### Crystals of space group P-4m2: search for a crystal with the required elastic constant C33

The objective was an elastic constant C33 of 76.28 GPa, within 10.00 GPa, from one of 8 crystals of space group P-4m2. Candidates were calculated one after another in VASP with PBEsol.

The table below records the mean nearest-neighbour distance of each candidate, as obtained in earlier calculations.

| candidate | mean nearest-neighbour distance (Å) |
|---|---|
| MgZnCd2Te4 | 2.7398 |
| ZrTiCo2P2 | 2.3777 |
| Ga3InN4 | 1.9789 |
| AlBP2 | 2.1105 |
| GaAlP2 | 2.3617 |
| ZrTiCo2As2 | 2.4398 |
| NaIn3Sb2Te2 | 2.8447 |
| ZrTiCo2Sb2 | 2.5582 |

Previous results for crystals of space group P-4m2 had shown that a larger mean nearest-neighbour distance was mostly accompanied by a lower elastic constant C33, and the next pick was based on this.

The initial candidate, ZrTiCo2As2, yielded an elastic constant C33 of 301.72 GPa.

Too high. The next candidate, NaIn3Sb2Te2, had a larger mean nearest-neighbour distance (2.8447 Å) and gave 42.53 GPa.

The last two results, joined by a straight line, indicated a mean nearest-neighbour distance of roughly 2.7920 Å. The next candidate was MgZnCd2Te4 (2.7398 Å), giving 55.15 GPa.

A linear estimate from the last two results placed the target near a mean nearest-neighbour distance of 2.5642 Å. The closest remaining candidate, ZrTiCo2Sb2 at 2.5582 Å, returned 289.78 GPa.

The search was closed after four runs with no crystal found. The guiding rule and the results placed the required mean nearest-neighbour distance between 2.5582 Å and 2.7398 Å. No remaining candidate had a mean nearest-neighbour distance in that interval. The nearest value recorded was 55.15 GPa, for MgZnCd2Te4.